Among 12 films that contain caesium, we look for an ionisation energy of 3.64 eV within 0.20 eV, running PBE calculations in SIESTA 5.4.2 for one candidate at a time. The candidates and their band gaps, known from earlier calculations, appear in the table.

| candidate | crystal structure | film | band gap (eV) |
|---|---|---|---|
| Cs2ScInF6(110) | Fm-3m | 10.0 Å | 3.2 |
| Cs2PbCl6(110) | Fm-3m | 7.6 Å | 1.6 |
| CsRbO(11-20) | – | 8 Å, Rb at the surface | 0.7 |
| CsNaCl2(11-20) | R-3m | 8.9 Å | 4.7 |
| CsRbLu2Se4(010) | C2/m | 10.4 Å | 1.8 |
| Cs6InAs3(010) | P2_1/m | 6.5 Å | 0.6 |
| CsI(001) | rock salt | 15.6 Å | 4.1 |
| CsKO(11-20) | – | 8 Å, K at the surface | 0.8 |
| CsCl(001) | rock salt | 7.1 Å | 5.2 |
| Cs2TlFeF6(110) | Fm-3m | 6.6 Å | 1.7 |
| Cs4PBr(11-20) | R-3m | 9.4 Å | 0.3 |
| CsNa2BO3(100) | Pmmn | 8.8 Å | 1.7 |

Earlier results for films that contain caesium show that those with a larger band gap mostly have a higher ionisation energy, and this guides the choice. For CsNaCl2(11-20), the first candidate, we get 5.50 eV. The result is too high, so we move to a crystal with a smaller band gap: Cs2ScInF6(110), with 3.2 eV. It gives 5.07 eV. To bring the value down, we take CsRbLu2Se4(010), a crystal with a smaller band gap of 1.8 eV. The result is 3.78 eV. This crystal meets the criterion, and the search closes.